At what share of O replaced by N does the gap between filled and empty levels of Al2O3 (C2/m) reach 1.048 eV, to within 0.040 eV? This question is addressed here by calculations with LDA in GPAW 26.7.0. The crystal structures had been relaxed beforehand with PBEsol. The set of settings at which calculations were possible is limited to 0, 5.56, 8.33 and 16.67 %.

The first calculation, at 16.67 %, gives 0.289 eV. A value that is too low at an extreme setting leaves only one direction open. Accordingly, 5.56 % was examined next, and it gave 1.071 eV. This lies within the tolerance around the target of 1.048 eV, and the search ends after two runs. An interpolation between the runs places the exact value of 1.048 eV at approximately 5.89 %.